Target: a band gap of 2.446 eV for ZnS (zinc blende), give or take 0.020 eV. The setting to find is the pressure. Calculations are done with PBEsol+U in Elk. The geometries come from an earlier relaxation with PBE, not from the method used for the values. The available settings are 0, 2, 4 and 6 GPa. There are no runs at any other setting.

We start at 0 GPa. That gives 2.202 eV.

We started at one end of the settings and landed too low. So the search continues on the only side left, with 2 GPa, giving 2.328 eV.

A straight line through the last two runs reaches the target at about 3.9 GPa. The nearest available setting is 4 GPa, which gives 2.443 eV.

That meets the target of 2.446 eV within the tolerance, which ends the search.